**Search over biaxial strain in the (100) plane for the in-plane stress of NiCu3 (Cmmm)**

NiCu3 (Cmmm), in-plane stress. Want 7.17 GPa, within 0.70 GPa. Will scan biaxial strain in the (100) plane. PBEsol calculations in VASP. Settings are limited to -2.4, -1.2, +1.2 and +2.4 %. Other values cannot be run.

Initial setting +1.2 %. Got 3.52 GPa. The result is too low. From physics, more stretching needs more tensile stress. So the search goes to +2.4 %. It gives 6.96 GPa. This meets the target of 7.17 GPa. Done after two runs.